Target lattice parameter a of IrO2 (rutile): scan over pressure

Calculations with PBEsol in the unnamed plane-wave code were run for IrO2 (rutile) to find the pressure giving a lattice parameter a of 4.454 Å, within 0.002 Å. Runs were limited to 0, 1.5, 3 and 6 GPa, and the answer was sought among these settings only.

A first run was made at 1.5 GPa. It gave 4.462 Å. The result was too high, and it is known that pressure usually shortens the lattice parameters. The search therefore moved to 6 GPa, which gave 4.435 Å. A linear estimate from the last two runs put the target at about 2.8 GPa, so we ran at 3 GPa, the closest setting available. It gave 4.453 Å. This was within the tolerance, and the search ended there.